The question here is which biaxial strain in the (100) plane gives SnO2 (rutile) a density of 6.814 g/cm³, within 0.005 g/cm³, and we settled it with PBEsol calculations in Quantum ESPRESSO. Calculations are available only at -0.75, 0, +0.75 and +1.5 %, so the answer is limited to these settings.

Starting at 0 %, we obtain 6.845 g/cm³. The value so far is too high, and since stretching a crystal usually lowers its density, the next run moved to +1.5 %, which gave 6.778 g/cm³. A linear estimate from the last two runs points to about +0.69 %. We used +0.75 %, as near to this as possible, and found 6.811 g/cm³. The target, 6.814 g/cm³, is thus reached within the tolerance after three runs, and the search ends.